## Looking among films that contain tin for a given surface energy

Among 10 films that contain tin, I want the one whose surface energy comes to 0.273 J/m² within 0.050 J/m². The surface energy is calculated with r2SCAN in the unnamed plane-wave code, candidate by candidate.

For each candidate the mean nearest-neighbour distance is already known from earlier calculations, as follows.

| candidate | crystal structure | film | mean nearest-neighbour distance (Å) |
|---|---|---|---|
| Ni3Sn(100) | Pmmn | 8.4 Å | 2.522 |
| Ti2NiSn(100) | Ama2 | 4.6 Å | 2.463 |
| NiPdSn4(101) | P4/mmm | 14.6 Å | 2.694 |
| Ca2SnO4(100) | Pbam | 14.3 Å | 2.131 |
| SnPbTeS(11-20) | R3m | 4.4 Å | 2.725 |
| SnSiO4(010) | Cmmm | 13.0 Å | 1.842 |
| CdSnO3(11-20) | R-3 | 8.2 Å | 2.059 |
| Sn2Te5(010) | C2/m | 6.4 Å | 2.856 |
| Ba2SnPbO6(100) | I4/m | 5.9 Å | 2.136 |
| AuPdSn8(010) | C222 | 5.8 Å | 2.767 |

Among films that contain tin, a larger mean nearest-neighbour distance has mostly gone with a lower surface energy in earlier results, so I let the mean nearest-neighbour distance guide my choice.

The first crystal I calculate is Ba2SnPbO6(100), with a surface energy of 0.925 J/m².

Since the value is too high, I pick Ni3Sn(100), whose mean nearest-neighbour distance is larger at 2.522 Å. Result: 1.573 J/m².

Against the rule of thumb, Ni3Sn(100) takes me further from the target. The mean nearest-neighbour distance alone does not decide it, and I go on. Since the value is too high, I pick AuPdSn8(010), whose mean nearest-neighbour distance is larger at 2.767 Å. Result: 0.320 J/m².

This is the crystal sought. Search finished after three runs.